We determine the pressure at which the density of WMoO6 (P2_1/m) reaches 5.85 g/cm³, within 0.02 g/cm³, using PBEsol calculations in SIESTA 5.4.2. Calculations are available only at 0, 4, 8 and 12 GPa.

The first run, at 0 GPa, gives 5.59 g/cm³. It is known that pressure raises the density. As the result was too low, the search moved to 8 GPa and obtained 5.84 g/cm³. With this, the search for 5.85 g/cm³ is complete after two runs.